Aim: find the biaxial strain in the (0001) plane at which the strain normal to the plane of SnPb4Se5 (R-3m) reaches 0.5 %, within 0.1 %. Calculations with PBEsol in VASP answer this. The choice of setting is limited to -1, -0.5, +0.5 and +1 %.

Run 1 is at +0.5 %. It gives -0.5 %.

The value so far is too low. Since a crystal that is stretched in a plane usually gets thinner across it, the next setting is -1 %. It gives 1.1 %.

Drawing a straight line through the last two results points to about -0.44 %. The next run is at -0.5 %, the nearest possible. It gives 0.5 %.

This matches 0.5 % within the tolerance. The search stops after three runs.